We need the strain along [0001] under uniaxial stress that brings the volume per atom of Zn3GaInO6 (R3m) to 12.24 Å³, within 0.01 Å³. Runs are made with PBE in VASP. Runs are possible at -3, -1.5, 0, +1.5 and +3 % only.

Run 1 at 0 % gives 12.30 Å³. Current result: too high. From physics, stretching a crystal usually gives it more volume. So the search moves to -3 %. Result: 12.17 Å³. By a straight line through the last two results, the target lies at about -1.4 %. Closest setting: -1.5 %. It gives 12.23 Å³. This is within the tolerance. The search ends after three runs.